On the pressure required for a prescribed lattice parameter a of Cs2BaPbCl6 (P4/mmm)

The aim is to identify the pressure for which Cs2BaPbCl6 (P4/mmm) exhibits a lattice parameter a of 5.93 Å within 0.02 Å. The calculations employ MACE-MPA-0 as implemented in MACE 0.3.16. The set of settings at which runs were possible comprises 0, 2, 4 and 6 GPa and no others.

The first run, at 2 GPa, gives 5.75 Å. The current value is too low. As pressure usually shortens the lattice parameters, the appropriate next setting is 0 GPa, for which the calculation returned 5.92 Å. This falls within the tolerance, and the search is accordingly concluded.